**Searching crystals that contain selenium for a target minimum direct gap**

This search goes through 13 crystals that contain selenium until one reaches a minimum direct gap of 1.850 eV within 0.040 eV. Calculations use G0W0@PBE in VASP, one candidate at a time. The crystal structures were relaxed beforehand with PBE+D3(BJ). The candidates and their known mean atomic masses are listed here.

```
candidate,mean atomic mass (u)
WMo3Te2Se3S3 (Pm),88
In2SeS (P6_3mc),85
Mo2TeSe3 (P3m1),93
Ga2TeSe (P3m1),87
As2Te2Se (R3m),97
InSe (C2/m),97
Zr2SeS3 (P3m1),60
W4Se7S (Pm),110
SiSeS (P3m1),46
SnSeS (Cc),77
Mo2SeS3 (P2_1/m),61
Al2Se3 (P-3m1),58
WSeS (Cm),98
```

Previous results for crystals that contain selenium show mean atomic mass and minimum direct gap moving in opposite directions in most cases, with a higher mean atomic mass usually paired with a smaller minimum direct gap. This guides the selection. The first candidate is As2Te2Se, with a minimum direct gap of 0.274 eV. Too low. The next candidate, SiSeS, has a lower mean atomic mass of 46 u and gives 2.289 eV. From a linear estimate, the target lies at a mean atomic mass of about 57 u. Among the candidates left, Al2Se3 is closest with 58 u, giving 1.909 eV. A linear estimate from the last two results points to a mean atomic mass near 60 u. The closest remaining candidate is Zr2SeS3, at 60 u, with a result of 1.844 eV. With this result, the sought crystal is found and the search is complete.